# Target mean nearest-neighbour distance of WMoN2 (P3m1): scan over biaxial strain in the (0001) plane

This search looked for the biaxial strain in the (0001) plane at which WMoN2 (P3m1) had a mean nearest-neighbour distance of 2.1578 Å, within 0.0006 Å. All runs used PET-MAD-S 1.6 in UPET 0.3.1. Runs could be carried out only at 0, +0.5, +1 and +1.5 %.

Starting at +0.5 %, the calculation returned 2.1534 Å. So far the value had been too low. It is established that stretching a crystal usually moves its atoms apart, so +1.5 % was chosen for the next run, and it gave 2.1593 Å. With the target lying between the runs at +0.5 % and +1.5 %, the next setting was +1 %. The result was 2.1564 Å. The results for +1 % and +1.5 % lay on opposite sides of 2.1578 Å, and these two settings are next to each other in the list, so no further setting was left to try. Neither result was within the tolerance. The closest was +1 %, giving 2.1564 Å, and a straight-line estimate between them came to about +1.24 %.